This memo reports a search for the pressure at which KBr (rock salt) has a lattice parameter a of 6.353 Å, to within 0.020 Å. All runs use PBE+D3 in CP2K 2026.2. Only the following settings can be checked: 0, 1, 2 and 3 GPa.

The first run, at 1 GPa, gives 6.569 Å. The value so far is too high. Since pressure usually shortens the lattice parameters, the next run moves to 3 GPa, which gives 6.364 Å. That is within tolerance of the target, so the search stops here.